This search looked among 13 crystals of two elements for one with a minimum direct gap of 1.184 eV, within 0.100 eV. Candidates were calculated one after another using PBEsol+D3(BJ) in VASP. All crystal structures came from an earlier relaxation with PBE. The mean atomic mass of every candidate was already known and is listed below.

```json
[
  {"candidate": "SiC", "structure": "wurtzite", "mean atomic mass (u)": 20.05},
  {"candidate": "Si3N4", "structure": "P6_3/m", "mean atomic mass (u)": 20.04},
  {"candidate": "BP", "structure": "wurtzite", "mean atomic mass (u)": 20.89},
  {"candidate": "Rb2Se5", "structure": "P2_12_12_1", "mean atomic mass (u)": 80.83},
  {"candidate": "Ga2O3", "structure": "Cmcm", "mean atomic mass (u)": 37.49},
  {"candidate": "ZnS", "structure": "wurtzite", "mean atomic mass (u)": 48.72},
  {"candidate": "Ga2O3", "structure": "C2/m", "mean atomic mass (u)": 37.49},
  {"candidate": "Ga2O3", "structure": "R-3c", "mean atomic mass (u)": 37.49},
  {"candidate": "Si3N4", "structure": "Fd-3m", "mean atomic mass (u)": 20.04},
  {"candidate": "MgO", "structure": "rock salt", "mean atomic mass (u)": 20.15},
  {"candidate": "CdTe", "structure": "wurtzite", "mean atomic mass (u)": 120.00},
  {"candidate": "K2Se5", "structure": "P2_12_12_1", "mean atomic mass (u)": 67.58},
  {"candidate": "Cs2Se5", "structure": "P2_12_12_1", "mean atomic mass (u)": 94.38}
]
```

In earlier results for crystals of two elements, those with a higher mean atomic mass mostly had a smaller minimum direct gap, and this trend guided the search. The first candidate was Si3N4 (P6_3/m), with a minimum direct gap of 4.308 eV. Since the value was too high, Cs2Se5 was calculated next, as its mean atomic mass of 94.38 u was higher. The result was 1.089 eV. The search ended here, since this crystal was the one being looked for.